Among 9 crystals of space group P4/m that contain oxygen, we seek a lattice parameter a of 5.1976 Å, allowing a deviation of 0.0200 Å. Calculations with PET-OMAD-S in UPET proceed one candidate at a time. We know the mean atomic mass of all candidates in advance, as the table below shows.

| candidate | mean atomic mass (u) |
|---|---|
| Li2TaAsO6 | 37 |
| Li2TaVO6 | 34 |
| Li2TaSbO6 | 41 |
| Li2TaNbO6 | 38 |
| Li2WSnO6 | 41 |
| Sr2NbWO6 | 55 |
| Li2TaPO6 | 32 |
| Na2TaNbO6 | 42 |
| Na8PtIrO8 | 39 |

Within crystals of space group P4/m that contain oxygen, a crystal with a higher mean atomic mass mostly also has a larger lattice parameter a, according to earlier results. The choice of the next candidate rests on this.

The first candidate is Li2TaSbO6, and its lattice parameter a comes out as 5.3599 Å. We are above the target and move to Li2TaNbO6, whose mean atomic mass of 38 u is lower. This gives 5.3663 Å. Against the rule of thumb, the result for Li2TaNbO6 moves away from the target. The mean atomic mass is thus only part of the picture, and we go on. Since the result exceeds the target, the next candidate has a lower mean atomic mass. We take Li2TaAsO6 (37 u) and find 5.1825 Å. This crystal matches the target 5.1976 Å and ends the search after three runs.